Crystals that contain tantalum screened for a target minimum direct gap

There are 12 crystals that contain tantalum to choose from. We look for one with a minimum direct gap of 1.411 eV, within 0.090 eV. The minimum direct gap is calculated with LDA in GPAW, one candidate at a time. The structures used here come from an earlier relaxation with PBE+D3(BJ).

The mean atomic mass is already known for each candidate. The table lists it.

| candidate | structure | mean atomic mass (u) |
|---|---|---|
| KYTaInO6 | P4mm | 52.0 |
| Ta2PtP3F3 | Cm | 78.5 |
| TaBiC2 | R3m | 103.5 |
| KYTaBiO6 | P4mm | 61.4 |
| ScTaCl8 | P2 | 51.0 |
| TaVSe5 | Pm | 89.5 |
| TaReMo2S8 | Pmm2 | 68.0 |
| TaNbH2O6 | R3 | 37.2 |
| TaBiBr8 | P2/m | 102.9 |
| TaPBr8 | P2/m | 85.1 |
| Ta2PdBr3N3 | Cm | 83.3 |
| KYScTaO6 | P4mm | 45.0 |

Among crystals that contain tantalum, a higher mean atomic mass mostly goes with a smaller minimum direct gap. This is known from earlier results. It guides the choice of candidates.

The first candidate is TaBiBr8. Its minimum direct gap comes out as 0.583 eV. The last result is too low. We therefore try TaPBr8, whose mean atomic mass of 85.1 u is lower. This gives 0.396 eV. Here the rule of thumb does not hold. The result for TaPBr8 went the wrong way. The mean atomic mass is not the only thing that counts. We try further candidates. We are below the target. Next is KYTaBiO6, with a lower mean atomic mass of 61.4 u. Its result is 1.552 eV. Draw a straight line through the last two points. It meets the target at a mean atomic mass of about 64.3 u. We take TaReMo2S8, with 68.0 u, which gives 1.366 eV. This is the crystal we were looking for. The search stops here.